Among 12 crystals of the CsCl type, which one has a mean nearest-neighbour distance of 2.7759 Å to within 0.0070 Å? I find out by calculating candidates one by one with revTPSS, in VASP. The mean atomic mass of each candidate is already known and is listed below.

| candidate | mean atomic mass (u) |
|---|---|
| TiCo | 53.40 |
| AlCo | 42.96 |
| TaMo | 138.45 |
| AlRh | 64.95 |
| AlIr | 109.60 |
| ZnCu | 64.46 |
| TiRh | 75.39 |
| MgRh | 63.61 |
| MnMo | 75.44 |
| AlRu | 64.03 |
| MnPd | 80.68 |
| RuSi | 64.58 |

For crystals of the CsCl type, earlier results show that a larger mean nearest-neighbour distance mostly comes with a higher mean atomic mass. This guides my choice among the candidates.

A first calculation, for TiCo, gives a mean nearest-neighbour distance of 2.5569 Å.

The value falls short of the target. Next comes AlIr, with a higher mean atomic mass of 109.60 u, and it gives 2.5891 Å.

That is too low, so I turn to a crystal with a higher mean atomic mass: TaMo, whose mean atomic mass is 138.45 u. It gives 2.7755 Å.

With 2.7755 Å, TaMo meets the target of 2.7759 Å. The search took three runs.